# Locating a desired elastic constant C44 among crystals of three elements

Among 9 crystals of three elements, one with an elastic constant C44 of 14 GPa, within 2 GPa, was sought by calculating candidates in sequence with SevenNet and SevenNet-l3i5.

The mean nearest-neighbour distance of each candidate is known from earlier calculations and is listed in the following table.

| candidate | structure | mean nearest-neighbour distance (Å) |
|---|---|---|
| Al6As5P | P3m1 | 2.451 |
| SnPb4Se5 | I4/mmm | 3.076 |
| Hf3NbN4 | Pm-3m | 2.256 |
| MnAlNi | P6_3/mmc | 2.420 |
| Ga5As4P | R3m | 2.451 |
| TiTaO4 | I-4m2 | 2.009 |
| Ca3MgO | Pm-3m | 2.723 |
| CoPt2Si6 | P-3m1 | 2.357 |
| Nb3CN2 | P-6m2 | 2.257 |

For crystals of three elements, earlier results indicate that the elastic constant C44 is mostly lower where the mean nearest-neighbour distance is larger. I chose the candidates accordingly.

1. A first calculation for Ga5As4P gave 28 GPa.
2. This is too high, so I turned to a crystal with a larger mean nearest-neighbour distance: Ca3MgO, whose mean nearest-neighbour distance is 2.723 Å. It gave 27 GPa.
3. To bring the value down, I chose SnPb4Se5, whose mean nearest-neighbour distance is larger at 3.076 Å. Its result was 13 GPa.

With this result inside the tolerance, this crystal is the one sought, found after three runs.